# Finding the biaxial strain in the (001) plane that gives ZrTiSn2O6 (Amm2) a chosen minimum direct gap

We want to know at which biaxial strain in the (001) plane the minimum direct gap of ZrTiSn2O6 (Amm2) comes to 2.212 eV, allowing a deviation of 0.004 eV. Calculations with r2SCAN in VASP give the answer. Keep in mind that the settings are fixed in advance. Only -1.5, -0.75, 0, +0.75 and +1.5 % can be used.

A first calculation at 0 % yields 2.231 eV.

That is too high. To find out which way to move, a second run at -1.5 % is needed. It gives 2.193 eV.

Following a straight line through the last two points, the target should lie near -0.75 %. So the next run is at -0.75 %, the closest setting, and gives 2.211 eV.

That is close enough to 2.212 eV, and no further runs are needed.